**A target mean nearest-neighbour distance among crystals that contain silver**

We look for a crystal among 11 crystals that contain silver whose mean nearest-neighbour distance is 2.19 Å, to within 0.02 Å. Candidates are calculated one by one with PET-OMAD-S in UPET. The table below gives the mean atomic mass of every candidate, which is known beforehand.

| candidate | mean atomic mass (u) |
|---|---|
| Cs2InAgI6 (P4/mmm) | 125.0 |
| MgAgP (half-Heusler) | 54.4 |
| LaMg2Ag (Heusler) | 73.8 |
| In2Ag2Bi (Cm) | 130.9 |
| Ag2AuCl3 (P-3m1) | 86.5 |
| AgPtMo2 (Pmm2) | 123.7 |
| BeAg2SiS4 (P1) | 47.6 |
| SrAg4SbAs (R3m) | 102.3 |
| AgHgTeI (Pmma) | 140.7 |
| CuAgRu (I4mm) | 90.8 |
| SrCuAgGe2 (I-4m2) | 80.9 |

Earlier results for crystals that contain silver show that those with a higher mean atomic mass mostly have a larger mean nearest-neighbour distance. This guides the choice of the next candidate.

Starting with AgHgTeI, we obtain 2.74 Å.

The result lies above the target, so the search moves to a lower mean atomic mass. LaMg2Ag, at 73.8 u, gives 3.13 Å.

The result for LaMg2Ag moved away from the target, against the rule of thumb, so the mean atomic mass is not all that counts. The search continues. Since the result exceeds the target, the next choice is BeAg2SiS4, whose mean atomic mass of 47.6 u is lower. It yields 2.19 Å.

This is the crystal we were looking for, and the search ends here.